**Search over thickness of a film with (001) faces for a target band gap in SnS2 (Fd-3m)**

Calculations with PBE in VASP were run to find the thickness of a film with (001) faces that brought the band gap of SnS2 (Fd-3m) to 1.00 eV within 0.02 eV. Runs were possible only at 5.3, 7.9, 10.6 and 13.2 Å.

The starting point was 10.6 Å. The result was 0.90 eV.

This was too low. With only one run, the direction was not yet known, so a second run was made at 7.9 Å. It gave 0.99 eV. That value lay within the tolerance, and the search was closed.